For La2Al3In (Pmm2), the question is which biaxial strain in the (001) plane gives a volume per atom of 23.605 Å³ within 0.060 Å³. It is answered with PET-OMAD-S calculations, run in UPET 0.3.1. Only the settings -2, -1, 0, +1 and +2 % are available for runs.

The result of the first run, at 0 %, is 24.222 Å³. It is known that stretching a crystal usually gives it more volume. As the value obtained so far is too high, the search moves to −1 %, and the result there is 23.912 Å³.

A linear estimate from the last two results places the target near −2.0 %, so the next run is at −2 %, the closest setting. It gives 23.615 Å³. This meets the target of 23.605 Å³ within the tolerance, and no further runs are needed.